Which biaxial strain in the (001) plane brings the volume per atom of CdF2 (rutile) to 16.41 Å³? We accept results within 0.04 Å³. Each run is done with SIESTA at the PBE level. Only the settings -2.4, -1.2, 0, +1.2 and +2.4 % are available for runs.

At 0 %, the first calculation gives 16.03 Å³. So far the result is too low. From physics, stretching a crystal usually gives it more volume. The next setting is chosen on the side this points to. +1.2 % gives 16.24 Å³. A straight line through the last two points hits the target near +2.2 %. Running at +2.4 %, the closest setting, gives 16.44 Å³. That is within the tolerance of the target. The search ends here.